**Screening crystals of three elements by mean nearest-neighbour distance**

We search 15 crystals of three elements for one with a mean nearest-neighbour distance of 2.15 Å within 0.02 Å, calculating the mean nearest-neighbour distance with rigid-ion Morse in LAMMPS 22 Jul 2025 for one candidate at a time. For every candidate, the mean atomic mass is already known and appears in the following table.

| candidate | mean atomic mass (u) |
|---|---|
| BaZrO3 (I4/mcm) | 55.3 |
| Sr2Zr7O16 (R-3) | 42.8 |
| MgZnO2 (Pmmn) | 30.4 |
| TiSi3O8 (P2/m) | 21.7 |
| SrCaO2 (Pnma) | 39.9 |
| CaZn6O7 (Imm2) | 38.9 |
| MgZnO2 (Imma) | 30.4 |
| MgGeO3 (Cmcm) | 29.0 |
| Mg4ZnO5 (I4/mmm) | 24.3 |
| Li6MgO4 (P6_3mc) | 11.8 |
| GdScO3 (P-3m1) | 50.0 |
| BaGeO3 (cubic perovskite) | 51.6 |
| ZrTiO4 (Pmma) | 33.8 |
| MgGeO3 (R-3) | 29.0 |
| MgZnO2 (C2/c) | 30.4 |

We rely on earlier results for crystals of three elements, in which a higher mean atomic mass mostly accompanies a larger mean nearest-neighbour distance, to select among the candidates. We start with MgZnO2 (Pmmn), whose mean nearest-neighbour distance comes out at 2.09 Å. This is too low, so we turn to a crystal with a higher mean atomic mass: ZrTiO4, with 33.8 u, gives 1.99 Å. For ZrTiO4, the value departs from the target instead of approaching it, so mean atomic mass only partly guides the choice. We proceed with further candidates. To bring the value up, we select GdScO3, whose mean atomic mass of 50.0 u is higher, and obtain 2.21 Å. A linear estimate from the last two points suggests a mean atomic mass near 45.6 u. The closest remaining candidate is Sr2Zr7O16, at 42.8 u, giving 2.14 Å. This crystal meets the requirement, and no further candidates need checking.